Using r2SCAN+rVV10 in VASP, runs at several settings of biaxial strain in the (0001) plane are made until the Fermi velocity of IrTe2 (CdI2 type) lies within 0.02 ×10⁵ m/s of 5.92 ×10⁵ m/s. All structures come from an earlier relaxation with PBE+D3(BJ), a different method. The setting must be one of 0, +1, +2 and +3 %, as no other runs are possible.

Run one is made at 0 % and gives 6.34 ×10⁵ m/s. Result of the first run: too high, at an extreme setting. That leaves the settings on one side only. Next: +2 %, which gives 6.03 ×10⁵ m/s. From the last two runs, a linear estimate gives about +2.7 %. Of the settings available, +3 % is nearest: 5.92 ×10⁵ m/s. Here the result meets the target of 5.92 ×10⁵ m/s within the tolerance, and the search is finished.